There are 13 crystals of 5 elements to choose from, and the one wanted has a band gap of 2.864 eV, to within 0.100 eV. Its band gap is found by calculations with PBEsol in GPAW, done for one candidate after another.

From previous calculations, the formation energy is known for all of the candidates. These values are collected in the table.

| candidate | structure | formation energy (eV/atom) |
|---|---|---|
| CsRbMnHgF6 | F-43m | -2.3254 |
| KCdHCO3 | P-6m2 | -1.2364 |
| TaInBiSbO8 | Cm | -1.8140 |
| Zr4In2FeCo2Ni | Amm2 | -0.3985 |
| BaFePbBiO6 | F-43m | -1.4897 |
| Cd2Pb4TeSe4S | Amm2 | -0.4320 |
| AlGaIn2SbAs3 | Amm2 | -0.2115 |
| Zn3SiGe2C3S3 | P31m | -0.0536 |
| InCo3Cu3Ag3Pd2 | P3m1 | 0.1931 |
| Be2SiGeAs2P2 | P1 | -0.2558 |
| Cu4Hg2GeSnTe8 | Amm2 | -0.1109 |
| CaAlSnBO6 | R3 | -2.4196 |
| Na4SrCaV8O24 | P422 | -2.4406 |

Among crystals of 5 elements, the band gap has mostly been found to decrease as the formation energy becomes higher in earlier results, so this helped decide which candidate to try next.

The first candidate is InCo3Cu3Ag3Pd2, and its band gap comes out as 0.000 eV.

This is too low, so the next candidate has a lower formation energy: CsRbMnHgF6, with -2.3254 eV/atom. It gives 1.381 eV.

Since the result is below the target, a crystal with a lower formation energy is chosen next. This is Na4SrCaV8O24, whose formation energy is -2.4406 eV/atom, and it gives 2.856 eV.

This is within the tolerance of the target, so this crystal is the one that was looked for.